I wanted to find out which of 9 crystals of three elements had a minimum direct gap of 2.7 eV, within 0.1 eV. The candidates were calculated one at a time with PBE+D3(BJ) in VASP. All crystals had first been relaxed with PBEsol, and these structures were then used for the calculations. The mean atomic mass of each candidate was already known and is listed in the following table.

```
candidate          mean atomic mass (u)
Si2GeO6 (C222)                       25
GaAlSb2 (R3m)                        85
AlInO3 (P6_3/mmc)                    38
Bi2SO2 (I4/mmm)                      96
CdZnS2 (P3m1)                        60
ZnIn2Te4 (I-4)                      115
GaAlN2 (R3m)                         31
Na3LiS4 (P-6m2)                      26
SrMg2Bi2 (P-3m1)                    111
```

Earlier results for crystals of three elements showed that those with a higher mean atomic mass mostly had a smaller minimum direct gap, and this was used to guide the choice of candidates.

The first candidate was Si2GeO6, with a calculated minimum direct gap of 4.7 eV.

This was too high, so a crystal with a higher mean atomic mass was chosen next: GaAlSb2, whose mean atomic mass was 85 u. It gave 0.4 eV.

A straight line through the last two results put the target at a mean atomic mass of about 53 u. Of the remaining candidates, CdZnS2 came closest, with 60 u, and it gave 1.5 eV.

A linear estimate from the last two results placed the target at a mean atomic mass of about 33 u. The nearest candidate left was GaAlN2 (31 u), which gave 2.7 eV.

This was the crystal that was being looked for, so the search ended.